Here, 10 crystals of three elements are candidates, and the task is to find one whose minimum direct gap is 0.608 eV, within 0.050 eV. Minimum direct gap is calculated for each in turn with PBEsol in GPAW. The crystal structures had been relaxed with r2SCAN+rVV10 before these calculations.

The table lists the mean atomic mass of each candidate, which is already known.

<table>
<tr><th>candidate</th><th>mean atomic mass (u)</th></tr>
<tr><td>Ge3PbTe4 (Pm)</td><td>116.94</td></tr>
<tr><td>Ge3PbSe4 (Pm)</td><td>92.62</td></tr>
<tr><td>Pb2TeSe (Pmn2_1)</td><td>155.24</td></tr>
<tr><td>GeSnO2 (P4mm)</td><td>55.83</td></tr>
<tr><td>SnPS3 (R-3)</td><td>49.17</td></tr>
<tr><td>SnPbTe2 (Amm2)</td><td>145.28</td></tr>
<tr><td>AlGa2N3 (Fmm2)</td><td>34.74</td></tr>
<tr><td>Ge3PbS4 (Pm)</td><td>69.17</td></tr>
<tr><td>HfPdS4 (P2/m)</td><td>68.86</td></tr>
<tr><td>GaBN2 (P-6m2)</td><td>27.14</td></tr>
</table>

Earlier results for crystals of three elements show that those with a higher mean atomic mass mostly have a smaller minimum direct gap, and this guides the choice.

1. First, GeSnO2 is calculated, giving 1.744 eV.
2. Too high. Next comes Ge3PbTe4, whose mean atomic mass is higher at 116.94 u, and it gives 0.584 eV.

This matches the target of 0.608 eV within the tolerance, and after two runs the crystal sought has been found.